# Finding a target formation energy among crystals that contain oxygen

I looked for a crystal with a formation energy of -2.61 eV/atom, within 0.04 eV/atom, among 9 crystals that contain oxygen, working through them one at a time with PBEsol in the unnamed code. Earlier calculations give the volume per atom for every candidate, and I have collected these in the following table.

```
candidate         volume per atom (Å³)
SrZrAl2O6 (R32)                 10.166
NdSiO (R-3m)                    18.151
ZnCd5O6 (P31m)                  15.272
Nd2NiO4 (I4/mmm)                12.402
ZrSnO4 (Pmma)                   12.464
BaTiAl2O6 (R32)                 10.657
LuPO4 (I4_1/amd)                11.421
YNbO4 (I4_1/a)                  12.128
Al2O3 (R-3c)                     8.562
```

Since earlier results for crystals that contain oxygen show that a larger volume per atom mostly comes with a higher formation energy, I let this guide the choice. To begin with I took YNbO4, which gave -3.25 eV/atom. Since the result was below the target, I moved to ZnCd5O6, with a larger volume per atom of 15.272 Å³, and got -1.09 eV/atom. A straight line through the last two results puts the target at a volume per atom of about 13.060 Å³. Of the crystals left, ZrSnO4 comes nearest, at 12.464 Å³, and it gave -2.59 eV/atom. That matches -2.61 eV/atom, so this crystal is the one the search was after.